We search 15 point defects in crystals that contain sulfur for one whose maximum gap near the Fermi level equals 3.29 eV within 0.09 eV. Each candidate in turn gets a calculation with WC in SIESTA 5.4.2.

Earlier calculations provide the following values of the distance to the site's neighbours for the candidates.

| candidate | crystal structure | defect | mean distance to neighbours (Å) |
|---|---|---|---|
| Mg3ZnS4 | Pm-3m | Ag-doped, cell of 32 atoms | 2.6867 |
| ZnCd2HgSe3S | Pm | As-doped, cell of 32 atoms | 2.5189 |
| ZnCu2GeSe2S2 | Pmn2_1 | 25% I | 2.7432 |
| ZnHgS2 | P6_3mc | In-doped, cell of 32 atoms | 2.5244 |
| MoS2 | – | Ta-doped, sheet, cell of 36 atoms | 2.4402 |
| Cd5Te4S | R3m | I-doped, cell of 30 atoms | 3.0305 |
| CaHgSO | P6_3mc | In-doped, +1.6% biaxial strain in the (0001) plane, cell of 32 atoms | 2.2535 |
| Zn4Cd2SeS5 | P3m1 | Ag-doped, cell of 36 atoms | 2.5451 |
| ZnCd4Se2S3 | R3m | 25% Al | 2.4044 |
| Li2ZnSnS4 | I-4 | Ga-doped, cell of 32 atoms | 2.3030 |
| Zn4CdS5 | I-4m2 | 25% Li | 2.4445 |
| LiLaSO | P4/nmm | 25% Hf | 2.0663 |
| Zn2CdS3 | P3m1 | Sb-doped, cell of 24 atoms | 2.7040 |
| Zn8SeS7 | P3m1 | 4.76% Cl | 2.5126 |
| NaH3SO5 | Cc | 10% N | 1.0592 |

The choice follows a trend from earlier results for point defects in crystals that contain sulfur: those with a larger distance to the site's neighbours mostly have a smaller maximum gap near the Fermi level.

Starting with In-doped CaHgSO, we find a maximum gap near the Fermi level of 0.36 eV. Too low, so we pick a crystal with a smaller distance to the site's neighbours, namely NaH3SO5 with 10% N at 1.0592 Å. It yields 3.34 eV. So the search ends here, with the crystal it looks for.